### Finding the share of As replaced by Sb at which AlAs (rock salt) reaches the wanted volume per atom

Using HSE06 in the unnamed plane-wave code, I looked for the share of As replaced by Sb that brings the volume per atom of AlAs (rock salt) to 20.872 Å³, to within 0.300 Å³. Keep in mind that we can run it at 0, 25, 50, 75 and 100 %, and at no other setting.

I started at 0 %, which gave 18.130 Å³.
The first run was at one end of the available settings, and its result came out too low. That leaves only the settings on one side, so the next run used 25 %, which gives 19.485 Å³.
The linear estimate from the two latest runs is about 51 %. At 50 %, the nearest setting available, the result was 20.791 Å³.
That meets the target within the tolerance, so there was no need to go further. In all, the search used three runs.